Which of 11 crystals that contain aluminium has a minimum direct gap of 1.9 eV, within 0.1 eV? We answer this by calculating one candidate at a time with r2SCAN+rVV10 in VASP. The crystal structures had been relaxed with PBEsol before these calculations. We already know the mean atomic mass of all candidates, as listed here.

```
candidate	mean atomic mass (u)
AlGa3AsP3 (Cm)	50.5
Al2Ga3Sb3As2 (Cm)	77.8
YAlB2N4 (P3m1)	24.2
Al2SbP (R3m)	51.7
NbAlO4 (P-4m2)	30.6
AlBN2 (Pmn2_1)	16.5
Al2GaInSb4 (Pm)	90.7
LuScAl2O6 (P4/mmm)	37.0
AlIn2As3 (P3m1)	80.2
YScAl2N4 (Pmm2)	30.5
AlGaIn2N4 (Pm)	47.8
```

The choice is guided by earlier results for crystals that contain aluminium. In those, crystals with a higher mean atomic mass mostly show a smaller minimum direct gap.

The first candidate is AlIn2As3. Its minimum direct gap comes out as 0.7 eV. Since we are below the target, we move to a lower mean atomic mass. Al2SbP, at 51.7 u, gives 0.8 eV. That is too low, so a crystal with a lower mean atomic mass is next: NbAlO4, with a mean atomic mass of 30.6 u. It gives 2.6 eV. Joining the two latest results by a straight line, we expect the target near a mean atomic mass of 38.8 u. We take LuScAl2O6, whose mean atomic mass of 37.0 u is nearest, and obtain 3.0 eV. LuScAl2O6 does not follow the rule of thumb: its result lies further from the target. This shows that the mean atomic mass is not all that matters. The search continues. Since we are above the target, we move to a higher mean atomic mass. AlGa3AsP3, at 50.5 u, gives 1.9 eV. Hence this crystal is the one we set out to find, and the search ends.